## Search over biaxial strain in the (0001) plane for a prescribed mean nearest-neighbour distance of Ge3N4 (P6_3/m)

At which biaxial strain in the (0001) plane does the mean nearest-neighbour distance of Ge3N4 (P6_3/m) come to 1.833 Å within 0.001 Å? This was determined from a series of PBEsol calculations performed with GPAW 26.7.0. Runs are available at -1.5, -0.75, 0, +0.75 and +1.5 % and at no other settings.

The initial setting of 0 % results in 1.846 Å. Given that stretching a crystal usually moves its atoms apart, and that the value found so far is too high, the search continues at -0.75 %. The result there is 1.839 Å. The last two values, joined by a straight line, point to about -1.39 %. Since -1.5 % is the closest available setting, it was used next and gives 1.833 Å. As this falls within the tolerance, the search stops, having taken three runs in total.